# Zr2N2O (I4/mmm): finding the biaxial strain in the (100) plane that gives a chosen volume per atom

Which biaxial strain in the (100) plane puts the volume per atom of Zr2N2O (I4/mmm) at 18.022 Å³, within 0.020 Å³? Calculations with SCAN+rVV10 in VASP 6.6.1 settle it. Runs are only available at 0, +1, +2 and +3 %.

A first run at 0 % gives 17.697 Å³. Since stretching a crystal usually gives it more volume and the value so far is too low, +1 % is the next setting to try. It gives 17.803 Å³.

Drawing a straight line through the last two results gives about +3.1 %. At +3 %, the closest setting, the result is 18.017 Å³. Close enough to 18.022 Å³, so that ends the search after three runs.

For reference, here are all the runs in the order they were made.

| strain (%) | volume per atom (Å³) |
|---|---|
| 0 | 17.697 |
| 1 | 17.803 |
| 3 | 18.017 |